Question: which of 12 crystals of space group Imm2 has a mean nearest-neighbour distance of 2.6550 Å, within 0.0300 Å? The mean nearest-neighbour distance is calculated with optB88-vdW in CP2K, one candidate at a time. The mean atomic mass is known for all of them. It is listed below.

| candidate | mean atomic mass (u) |
|---|---|
| WMo3Se8 | 92.0 |
| Ge3SnSe2S2 | 69.8 |
| P3N5 | 20.4 |
| Ti2NbCN2 | 38.1 |
| LiIn2BiSeS | 92.8 |
| PtGe3Se2S2 | 79.4 |
| Si2GeSnO8 | 31.3 |
| Ba3SrBiSb | 138.4 |
| AlPd3Pb2Cl2 | 103.9 |
| Al5As4P | 46.6 |
| GaIn2P3 | 65.4 |
| Al2GaP3 | 36.1 |

Earlier data on crystals of space group Imm2 help here. Those with a higher mean atomic mass tend to have a larger mean nearest-neighbour distance. So the mean atomic mass points to the next candidate.

Start with Si2GeSnO8. Result: 1.8188 Å. The value falls short. The choice moves to a higher mean atomic mass: WMo3Se8, at 92.0 u. It gives 2.5618 Å. A straight line through the last two results puts the target at a mean atomic mass of about 99.6 u. Of the candidates left, AlPd3Pb2Cl2 comes nearest, at 103.9 u. It gives 2.6559 Å. This is the crystal that was sought.